Exercise: the thickness of a film with (110) faces that gives Li4HN (I4_1/a) a chosen band gap

Problem: for Li4HN (I4_1/a), which thickness of a film with (110) faces brings the band gap to 1.64 eV within 0.03 eV? Each trial is a PBEsol calculation in the unnamed code. The available settings are limited to 3.4, 5.1, 6.8 and 8.5 Å.

A first run at 3.4 Å yields 1.28 eV. The first run, at an end of the range, falls short, so the remaining candidates all lie on one side of it. The next, 5.1 Å, yields 1.63 eV. This is within the tolerance, and the search stops here, after two runs.